### Screening crystals that contain selenium for a given band gap

Using PBEsol in FLEUR, the band gap is calculated for candidates from a set of 12 crystals that contain selenium, one after another, until one reaches 2.0 eV within 0.1 eV. The table lists each candidate together with its mean atomic mass, which is already known.

```
candidate          mean atomic mass (u)
ZnCd3Se2S2 (Pm)                   78.08
Mg2SeS (R-3m)                     39.91
CsNaSe (P4/nmm)                   78.29
YBiSe2 (P4/mmm)                  113.96
AgSbSe2 (P3m1)                    96.89
CdHgSeS (Pmm2)                   106.01
MgSe2 (Pa-3)                      60.75
Y2SeO2 (P-3m1)                    57.76
Ca2TeSe (P4/mmm)                  71.68
CdHgTeSe (P3m1)                  129.89
MgPb2Se3 (P-3m1)                 112.60
Sn3TeSe2 (I4/mmm)                106.95
```

The choice is guided by earlier results for crystals that contain selenium, in which a higher mean atomic mass was mostly accompanied by a smaller band gap.

The search begins with Sn3TeSe2, and the calculation gives 0.0 eV. Because the last result is too low, the search moves to a crystal with a lower mean atomic mass, namely Mg2SeS (39.91 u). The result is 1.9 eV. This is close enough to the target of 2.0 eV, and the search among the crystals ends here.